### Finding the pressure that gives WMoS4 (P-6m2) a chosen maximum zone-centre phonon frequency without LO shift

I tried to determine the pressure at which WMoS4 (P-6m2) reaches a maximum zone-centre phonon frequency without LO shift of 472.4 cm⁻¹, allowing a deviation of 0.7 cm⁻¹. All runs were done with PBE+D3(BJ) in VASP. My calculations are limited to the settings 0, 1.5, 3 and 6 GPa.

My first run, at 6 GPa, gave 481.3 cm⁻¹.

The starting setting was already at the limit of the range, and the value was too high, so only one direction was left to search. The run with 1.5 GPa gave 470.7 cm⁻¹.

One of the runs at 1.5 GPa and 6 GPa was above the target and the other below, so I chose 3 GPa between them and got 474.3 cm⁻¹.

Neither 1.5 GPa nor 3 GPa gives a result within the tolerance of the target, although the target of 472.4 cm⁻¹ lies between their results and the two settings are neighbours. The best I could get was 470.7 cm⁻¹ with 1.5 GPa. A straight line between the two results reaches the target at roughly 2.2 GPa.